This section searches 11 films with (10-10) faces for one with an ionisation energy of 5.043 eV within 0.100 eV. Each candidate's ionisation energy is calculated in turn with r2SCAN, using VASP. Prior to these calculations, all structures had been relaxed using PBEsol. The candidates and their band gap, as obtained in earlier calculations, are tabulated below.

| candidate | crystal structure | film | band gap (eV) |
|---|---|---|---|
| AlN(10-10) | wurtzite | 5.4 Å | 3.060 |
| Ga3As2P(10-10) | P6_3mc | 10.2 Å | 1.266 |
| GaN(10-10) | wurtzite | 5.5 Å | 2.288 |
| MgO(10-10) | wurtzite | 17.2 Å | 3.524 |
| K2Sn2SbAs(10-10) | – | 7 Å, Sb at the surface | 0.452 |
| Sc2InN3(10-10) | P-3m1 | 8.4 Å | 0.371 |
| LiAgCl2(10-10) | R-3m | 6.5 Å | 1.751 |
| SnO2(10-10) | P3_121 | 10.6 Å | 1.746 |
| LiSbTe2(10-10) | P-3m1 | 11.1 Å | 0.951 |
| Li3P(10-10) | P6_3/mmc | 14.6 Å | 0.557 |
| SiC(10-10) | wurtzite | 10.7 Å, H-capped | 3.135 |

The choice is guided by earlier results for films with (10-10) faces, in which a larger band gap usually accompanies a higher ionisation energy.

First to be calculated is Sc2InN3(10-10), with an ionisation energy of 3.698 eV. Since the result is below the target, SnO2(10-10) is chosen next for its larger band gap of 1.746 eV. Its result is 8.041 eV. A straight line through the two most recent results gives an estimated band gap of 0.797 eV for the target. LiSbTe2(10-10), whose band gap of 0.951 eV is the nearest available, gives 5.095 eV. This is the crystal that was sought, and the search ends here.